On the choice of biaxial strain in the (110) plane for a given band gap of AlP (zinc blende)

This search seeks the biaxial strain in the (110) plane for which AlP (zinc blende) has a band gap of 0.9 eV, with a tolerance of 0.1 eV. Each run is a PBEsol calculation performed in GPAW. Calculations are available only at the following settings: -3, -2, -1 and 0 %.

The initial setting is -2 %. This gives 1.1 eV. This is above the target, and a single run does not show in which direction to move. A second run is therefore made at -1 %, giving 1.3 eV. A linear estimate from the last two runs places the target near -3.0 %. The closest setting available is -3 %, which yields 0.9 eV. The target of 0.9 eV is thereby met within the tolerance, and the search stops here.